## Finding the strain along [001] under uniaxial stress that gives MgCdW2O8 (P2) a chosen mean nearest-neighbour distance

For MgCdW2O8 (P2), we search for the strain along [001] under uniaxial stress that gives a mean nearest-neighbour distance of 1.8846 Å within 0.0004 Å. The calculations use PET-MAD-S 1.6+D3(BJ) in UPET 0.3.1. Only the settings 0, +1.2, +2.4 and +3.6 % are open to calculation.

Our first run uses +2.4 % and returns 1.8902 Å. So far the result is too high, and stretching a crystal usually moves its atoms apart. The search therefore continues with +1.2 % and obtains 1.8876 Å.

A straight line through the two latest results crosses the target near -0.2 %. We therefore calculate at 0 %, the nearest setting, and get 1.8847 Å. This meets the target: at 0 %, the result is 1.8847 Å, after three runs in total.